Which strain along the line at right angles to a shortest lattice vector under uniaxial stress gives In4TeSeS2 (single layer) a band gap of 1.459 eV? A deviation of up to 0.010 eV is accepted. The band gap is calculated with PBE in GPAW. The available settings are -2, -1, 0, +1 and +2 %. No others can be computed.

Start at 0 %. This gives 1.351 eV. This is too low. With a single run the direction is unknown, so we test −1 % and get 1.405 eV. A linear estimate from the last two points gives about −2.0 %. We run the closest available setting, −2 %, and get 1.453 eV. This is within the tolerance. The search ends.